The aim is to find the strain along [1-100] under uniaxial stress that gives Ga2TeSe (P-6m2) a transverse strain of -0.380 %, within 0.040 %. This is worked out with a series of calculations using PBE+D3(BJ) in VASP 6.6.1. Results can be obtained for -1.6, -0.8, +0.8 and +1.6 % and nothing in between.

To begin with, a run at -1.6 % gives 0.367 %.
The value so far is too high. Since a crystal that is stretched in one direction usually shrinks across it, the next setting to try is -0.8 %, which gives 0.184 %.
A linear estimate from the last two runs points to about +1.67 %. The nearest setting we can use is +1.6 %, and it gives -0.361 %.
That is within the tolerance, so the search ends here after three runs.